Adjusting biaxial strain in the (111) plane to reach a set mean nearest-neighbour distance for Be4Se3S (P-43m)

Calculations with PBE in VASP serve to determine the biaxial strain in the (111) plane at which Be4Se3S (P-43m) reaches a mean nearest-neighbour distance of 2.140 Å, within 0.002 Å. The accessible settings are limited to -3, -2, -1 and 0 %, and no intermediate values can be run.

Starting at -2 %, the result is 2.152 Å. Because stretching a crystal usually moves its atoms apart, a value that is too high indicates which side to search next. The choice is -3 %, giving 2.139 Å. This is within the tolerance of the target, and the search ends.